Screening of crystals that contain strontium for a specified maximum zone-centre phonon frequency without LO shift

We sought to identify which of 14 crystals that contain strontium has a maximum zone-centre phonon frequency without LO shift of 149.95 cm⁻¹, to within 20.00 cm⁻¹, by calculating the maximum zone-centre phonon frequency without LO shift of one candidate at a time with SevenNet-0 in SevenNet 0.13.0. The table below gives the bulk modulus of every candidate as known from previous calculations.

| candidate | bulk modulus (GPa) |
|---|---|
| Sr2ScBiO6 (P4/mmm) | 116.08 |
| SrHf2PbO6 (Fm-3m) | 166.93 |
| Sr2GaAuO4 (P4/mmm) | 100.46 |
| SrRu2PbO6 (P4/mmm) | 155.68 |
| BaSrRu2O6 (Amm2) | 135.58 |
| Sr6SeCN2 (P4/mmm) | 42.92 |
| SrCaBi (I4/mmm) | 23.96 |
| SrZrS2F2 (P4mm) | 100.46 |
| Sr2NbAlO6 (P4/mmm) | 165.08 |
| SrCaNF (R3m) | 59.37 |
| SrSn2PbO6 (P4/mmm) | 144.34 |
| SrCaCo8Sn4 (I422) | 81.57 |
| SrCaV2O6 (P4/mmm) | 146.50 |
| Ba2Na4SrCaBi4 (C2/m) | 21.87 |

In previous work on crystals that contain strontium, crystals with a higher bulk modulus were found for the most part to have a higher maximum zone-centre phonon frequency without LO shift. This observation informed the order in which candidates were examined. The initial candidate was BaSrRu2O6, whose maximum zone-centre phonon frequency without LO shift came out at 460.68 cm⁻¹. With the result above the target, the search moved to SrCaNF, whose bulk modulus is lower at 59.37 GPa, and obtained 418.52 cm⁻¹. The result lies above the target. The next candidate, Ba2Na4SrCaBi4, has a lower bulk modulus (21.87 GPa) and gave 156.78 cm⁻¹. This crystal thus satisfies the target of 149.95 cm⁻¹ and concludes the search.